## Crystals that contain sodium screened for a target density

Which of 15 crystals that contain sodium has a density of 5.774 g/cm³, within 0.200 g/cm³? To answer this, the density was calculated for one candidate at a time with PBEsol in VASP.

The table that follows gives the mean atomic mass of each candidate, known in advance.

```
candidate    structure  mean atomic mass (u)
Na2BH4ClO4      P4/nmm                  13.4
NaAs        P2_12_12_1                  49.0
NaAgPtH4         I-4m2                  47.1
Na6Li2HfO6          P1                  28.4
Na3LiS4          P-3m1                  25.5
NaLi2O3           Amm2                  14.1
NaPtGe3           I4mm                  87.2
Na5Cd2As3       I4/mmm                  56.5
NaHO              Pbcm                  13.3
Na2MgSe2          Ibam                  45.6
Na2IBrO6          P2_1                  34.9
K2NaP           P6_3mc                  33.0
Na2SnPbI6       P4/mmm                 113.3
Na3P            I4/mmm                  25.0
Na3LiO2          Pn-3m                  18.0
```

Since, for crystals that contain sodium, a higher mean atomic mass has mostly been found together with a higher density, this trend served as a guide for the choice. The search opens with Na2MgSe2, whose density comes out at 3.019 g/cm³. Since the value is below the target, the next choice is NaPtGe3, whose mean atomic mass is higher at 87.2 u. The result is 7.367 g/cm³. Too high. A crystal with a lower mean atomic mass is chosen, Na5Cd2As3 (56.5 u), and gives 4.023 g/cm³. Based on the results so far and the rule guiding the search, the sought crystal should have a mean atomic mass between 56.5 u and 87.2 u. None of the untried candidates falls in this interval, so the search ended without a match after three runs. The closest result was that of NaPtGe3, at 7.367 g/cm³.